### The minimum optical phonon frequency of AlCuAg (P3m1) as a function of the pressure

Which pressure brings the minimum optical phonon frequency of AlCuAg (P3m1) to 93.0 cm⁻¹, within 0.5 cm⁻¹, was established by successive PBEsol calculations with the unnamed plane-wave code. Calculations are available only at 0, 3, 6 and 9 GPa, so the search is confined to these settings.

At 0 GPa, the initial run yields 83.1 cm⁻¹. With the first run placed at one end of the range of settings and its result too low, the remaining candidates all lay on one side, and the following run, at 6 GPa, gave 89.9 cm⁻¹.

A linear estimate based on the two most recent runs places the target near 8.7 GPa, so the next calculation is made at 9 GPa, the closest available setting. It yields 92.9 cm⁻¹. This lies within the tolerance, and the search ended there.